The target was a volume per atom of 11.01 Å³, within 0.02 Å³, for GaAl3N4 (Cm), to be reached by choosing the biaxial strain in the (001) plane. The calculations were done with PBEsol in VASP. Only -1.2, 0, +1.2 and +2.4 % were available as settings for the runs.

The first run, at 0 %, gave 10.69 Å³.

At this point the result was too low. It is known that stretching a crystal usually gives it more volume, so the search moved to +2.4 %. This gave 11.01 Å³.

The result matched the target of 11.01 Å³ within the tolerance, and no further runs were made.